**Which of the crystals that contain tin has the wanted mean nearest-neighbour distance**

We look for a mean nearest-neighbour distance of 2.4860 Å, within 0.0400 Å, among 13 crystals that contain tin. The candidates are calculated one after the other with rVV10, run in the unnamed plane-wave code. Each candidate comes with a known mean atomic mass, as listed here.

| candidate | mean atomic mass (u) |
|---|---|
| NbSnSe2S2 (P-3m1) | 72.3 |
| HfSn4S10 (P-3m1) | 64.9 |
| Sr2GeSnF8 (P4mm) | 43.2 |
| BaSnTeSe2 (R3m) | 108.3 |
| Si3SnPbC3 (P3m1) | 55.8 |
| NbSnSeS3 (Cm) | 64.5 |
| Ge2SnPbF8 (P1) | 51.9 |
| CdSn5Se6 (Cmm2) | 98.3 |
| SnPbO3 (P4mm) | 74.8 |
| ScNbSn2F6 (Amm2) | 48.9 |
| SnSb2Te2Se2 (R3m) | 110.8 |
| ReSnSe2S2 (P-3m1) | 87.8 |
| GeSnTeSe (Pm) | 99.5 |

A trend from earlier results guides the choice. Among crystals that contain tin, those whose mean atomic mass is higher mostly have a mean nearest-neighbour distance that is larger.

We begin with HfSn4S10. Its mean nearest-neighbour distance comes out as 2.6116 Å.

That is too high, so next we pick a crystal with a lower mean atomic mass: Si3SnPbC3, at 55.8 u. It gives 2.0814 Å.

A straight line through the last two results puts the target at a mean atomic mass of about 62.7 u. Of the crystals left, NbSnSeS3 comes nearest, with 64.5 u. It gives 2.5064 Å.

That is close enough to 2.4860 Å, and the search ends with this crystal.